The aim is to find the share of Cd replaced by Zn giving Cd5SeS4 (Imm2) a lattice parameter a of 3.88 Å, accurate to 0.02 Å. Each run is a PBEsol calculation in VASP. The set of possible runs is fixed: 0, 20, 60, 80 and 100 %.

A first calculation at 60 % yields 3.94 Å. The value is too high, but one run alone does not tell us which way to move. A second run at 20 % gives 4.07 Å. The linear estimate based on the last two results is about 78 %, so the next run is at 80 %, the nearest available setting. It gives 3.88 Å. The result lies within the tolerance, which ends the search after three runs.